Finding the pressure that sets the lattice parameter c of TaNb2N3 (Immm)

The goal is a lattice parameter c of 9.3771 Å for TaNb2N3 (Immm), within 0.0040 Å. We vary the pressure and calculate with r2SCAN in VASP 6.6.1. Calculations are available only at 0, 2, 4 and 6 GPa.

Run one uses 0 GPa and gives 9.4312 Å. So far the value is too high. The next setting is 2 GPa, chosen because pressure usually shortens the lattice parameters. It gives 9.3987 Å. A straight line through the last two runs reaches the target at about 3.3 GPa. The nearest available setting is 4 GPa. It gives 9.3761 Å. The tolerance is met, and the search ends here.